The share of K replaced by Rb at which the density of K3Ta3B2O12 (P-62m) reaches 6.305 g/cm³, within 0.040 g/cm³, was determined from PBEsol calculations performed with GPAW. The available settings are restricted to 0, 33.3, 66.7 and 100 %.

The search was started at 33.3 %, where 5.773 g/cm³ was found.

The first result is below the target, so a second point at 100 % was calculated to find the direction of change. A value of 6.278 g/cm³ was obtained. The deviation from the target of 6.305 g/cm³ is smaller than the tolerance, and the search was stopped at this point.